Finding the pressure that gives ScRu (CsCl type) a chosen density

Which pressure gives ScRu (CsCl type) a density of 7.635 g/cm³, within 0.020 g/cm³? This is found by calculation, with PBE in Quantum ESPRESSO. Runs are possible only at 0, 2, 4, 6 and 8 GPa.

The search begins at 0 GPa, which gives 7.331 g/cm³. 2 GPa is tried next because the value so far is too low and pressure raises the density. The result is 7.433 g/cm³.

The last two runs, joined by a straight line, point to about 6.0 GPa. The run is made at 6 GPa, the nearest setting, and gives 7.622 g/cm³. The result is within the tolerance. The search is complete after three runs.